The task: among 9 crystals of four elements, find one with a mean nearest-neighbour distance of 2.1231 Å, give or take 0.0200 Å. Each candidate is calculated separately with PBEsol, using VASP.

The table below gives the mean atomic mass of each candidate, which is known beforehand.

<table>
<tr><th>candidate</th><th>structure</th><th>mean atomic mass (u)</th></tr>
<tr><td>LaSc4AlN6</td><td>C2/m</td><td>36</td></tr>
<tr><td>Zr5HfN6O3</td><td>Cm</td><td>51</td></tr>
<tr><td>TiNb3Al2Ru6</td><td>P-3m1</td><td>82</td></tr>
<tr><td>HfNb4C2N3</td><td>R3m</td><td>62</td></tr>
<tr><td>PtIrSiGe</td><td>Pmn2_1</td><td>122</td></tr>
<tr><td>BaPb2As2O8</td><td>P1</td><td>64</td></tr>
<tr><td>Li2ScInO4</td><td>I-4m2</td><td>30</td></tr>
<tr><td>Hf4Ta5VSi6</td><td>P3</td><td>115</td></tr>
<tr><td>Fe2Co3Ni6Ru</td><td>Cm</td><td>62</td></tr>
</table>

To choose the next candidate, we use a trend from earlier results for crystals of four elements: where the mean atomic mass is higher, the mean nearest-neighbour distance is mostly larger too.

We start with HfNb4C2N3, which gives 2.1995 Å. Since the result exceeds the target, the next candidate has a lower mean atomic mass. This is Zr5HfN6O3 (51 u), which gives 2.1206 Å. So this crystal is the one we were looking for.